# Matching a set elastic constant C11 within a group of crystals that contain nitrogen

An elastic constant C11 of 292.37 GPa, within 6.00 GPa, is sought among 9 crystals that contain nitrogen. Candidates are calculated one after another with PET-OMAD-S in UPET. The following table shows the formation energy for each candidate, taken from earlier calculations.

| candidate | formation energy (eV/atom) |
|---|---|
| Y2Sc2InN5 (R3m) | -1.52 |
| Y3Sc2AlN6 (P3m1) | -1.75 |
| ScAlN2 (P-4m2) | -1.51 |
| NbVN2 (P3m1) | -0.93 |
| In3As2N (I-4m2) | 0.02 |
| Sc4AlN5 (R-3m) | -1.92 |
| Sc5InN6 (P-3m1) | -1.71 |
| Mg4HfN4 (P-43m) | -0.84 |
| ZnGeN2 (R3m) | -0.16 |

The search was guided by earlier results for crystals that contain nitrogen. In these, the elastic constant C11 is mostly lower where the formation energy is higher.

The search begins with Y2Sc2InN5, which gives 340.85 GPa.

The result is above the target. So the next candidate has a higher formation energy: NbVN2, at -0.93 eV/atom. It gives 249.98 GPa.

This falls short of the target. ScAlN2 is chosen next, since its formation energy of -1.51 eV/atom is lower. The result is 288.50 GPa.

This crystal is therefore the one sought.